Among 12 crystals that contain antimony, we search for one whose density of states near the Fermi level equals 0.509 states/eV per atom to within 0.020 states/eV per atom. Each candidate is calculated in turn with PBE in Quantum ESPRESSO.

Each candidate's mean nearest-neighbour distance is known from earlier calculations. These values are shown below.

| candidate | mean nearest-neighbour distance (Å) |
|---|---|
| GaSbP2 (P-4m2) | 2.4856 |
| Al2Ni3Sb2 (Cm) | 2.5018 |
| AlSbAsP (R3m) | 2.5290 |
| PtSb (NiAs type) | 2.7868 |
| GaBSbP (Pmm2) | 2.1690 |
| YScSb4 (Amm2) | 3.1173 |
| BaLaBi2Sb2 (Cm) | 3.1977 |
| Ga3InSbN3 (Pmm2) | 2.1350 |
| La2Sb (I4/mmm) | 3.3258 |
| CuPtSb (half-Heusler) | 2.6633 |
| Ta2AgSb3 (P-4m2) | 2.8661 |
| Ga3In2Sb4P (R3m) | 2.6464 |

Earlier results give a useful pointer here: among crystals that contain antimony, those with a larger mean nearest-neighbour distance tend, in most cases, to have a higher density of states near the Fermi level as well.

The search starts with YScSb4, whose density of states near the Fermi level is found to be 0.539 states/eV per atom. As the value is too high, the next candidate should have a smaller mean nearest-neighbour distance. For PtSb, with 2.7868 Å, the calculation gives 0.477 states/eV per atom. From a linear estimate based on the last two results, the target should lie at a mean nearest-neighbour distance near 2.9574 Å. The nearest remaining candidate, Ta2AgSb3 at 2.8661 Å, gives 0.519 states/eV per atom. That crystal meets the target within the tolerance, so the search concludes here, having taken three runs.